# Finding the share of Nb replaced by W that gives NbO2 (I4_1/amd) a prescribed volume per atom

For NbO2 (I4_1/amd), the volume per atom depends on the share of Nb replaced by W. The aim is to find the setting that gives 10.49 Å³ within a tolerance of 0.04 Å³, and LDA calculations in VASP are used for this. It is assumed that runs are possible at 0, 25, 50, 75 and 100 % and at no other settings.

The first run, at 25 %, gives 11.14 Å³.

The value exceeds the target, but one run does not show which way to go. A further run at 50 % is made, and 10.91 Å³ is obtained.

From a linear estimate based on the last two results, the target should be reached near 96 %. The run is therefore made at 100 %, the closest setting available, and 10.51 Å³ is obtained.

The required value, 10.49 Å³, is reproduced within the tolerance, and the search is concluded.